Adjusting the pressure to reach a target band gap in LiO (P6_3/mmc)

Here it is shown how the pressure can be found at which the band gap of LiO (P6_3/mmc) equals 2.296 eV to within 0.004 eV. Each run is a calculation with PW91 in FLEUR MaX-R8.1. A different method, PBEsol, had been used to relax the crystal structures before these calculations were made. The choice of settings is limited, since a run can be set up only at 0, 1.5, 3, 4.5 and 6 GPa.

The search is started at 0 GPa, where 2.238 eV is obtained. The search was started at an extreme setting, and the result came out too low. Only one direction is left open. With 1.5 GPa, the next run yields 2.264 eV. If a straight line is drawn through the last two results, the target is reached at about 3.3 GPa. The run is made at the nearest available setting, 3 GPa, and gives 2.285 eV. The value has moved towards the target, but not far enough. So the setting is moved further in the same direction, to 6 GPa, where 2.322 eV is obtained. A straight line through the last two runs reaches the target at about 3.9 GPa. The nearest setting available is 4.5 GPa, where 2.305 eV is obtained. Settings 3 GPa and 4.5 GPa are neighbours, and their results enclose the target, 2.296 eV. Neither of them is close enough, so the search ends without a match. The best result, 2.305 eV, is given by 4.5 GPa. By linear interpolation, the target would be reached at about 3.8 GPa.